Which of the crystals of three elements has the wanted minimum direct gap?

We search 12 crystals of three elements for a minimum direct gap of 1.46 eV, within 0.10 eV, calculating one candidate after another with RPBE+D3(BJ) as implemented in PySCF. The structures used here come from a prior relaxation with PBE.

Below we list the mean atomic mass, which is already available for all candidates.

```
candidate         mean atomic mass (u)
SiSnC2 (P3m1)                       43
CsAgCl2 (Cmcm)                      78
Cd3HgSe4 (Pm)                      107
Cd3HgS4 (Pm)                        83
Cs2TeCl6 (Fm-3m)                    67
GeSiC2 (P3m1)                       31
Si3SnC4 (P3m1)                      31
Si3GeC4 (P3m1)                      26
SiPbC2 (P3m1)                       65
Cs2PbCl6 (Fm-3m)                    76
InPS4 (I-4)                         46
Cd3HgTe4 (Pm)                      131
```

The choice is guided by earlier results for crystals of three elements: those whose mean atomic mass is higher mostly have a minimum direct gap that is smaller.

The search opens with InPS4, and its minimum direct gap is 2.45 eV.

Since the result is above the target, the next candidate should have a higher mean atomic mass. We pick Cs2PbCl6 (76 u), which gives 1.48 eV.

So this crystal is the one sought, found in two runs.